Searching crystals of space group I-4 for a target band gap

Using LAK in VASP 6.6.1, we look through 15 crystals of space group I-4 one by one for a band gap of 3.15 eV, within 0.20 eV. Structures were not relaxed in these runs but taken from a prior relaxation with PBE.

The table below gives the mean atomic mass of each candidate, which is already known.

| candidate | mean atomic mass (u) |
|---|---|
| HfSnTe4 | 135 |
| AlGaCu2Se4 | 67 |
| SiGe5N8 | 36 |
| VBi2SbO8 | 60 |
| K2CdSiSe4 | 67 |
| LuTaSi2O8 | 45 |
| VBi2AsO8 | 56 |
| LaTaSi2O8 | 42 |
| LuScTa2O8 | 59 |
| Nb3Si | 77 |
| NaLiB2O4 | 14 |
| TaNbAl2O8 | 38 |
| ZrHfGe2O8 | 45 |
| AlGaCu2Te4 | 92 |
| LaScTa2O8 | 56 |

Among crystals of space group I-4, a higher mean atomic mass has mostly gone with a smaller band gap in earlier results. We use this to choose the next candidate.

The search begins with Nb3Si, giving 0.00 eV. Too low, then, so we look for a lower mean atomic mass and pick SiGe5N8 (36 u). The result is 2.90 eV. Since the value is too low, a crystal with a lower mean atomic mass comes next. That is NaLiB2O4, at 14 u, and it yields 7.70 eV. Across three runs, nothing turned up. The results and the search rule together point to a mean atomic mass somewhere between 14 u and 36 u, and no remaining candidate has a value there. Of those calculated, SiGe5N8 came closest, with 2.90 eV.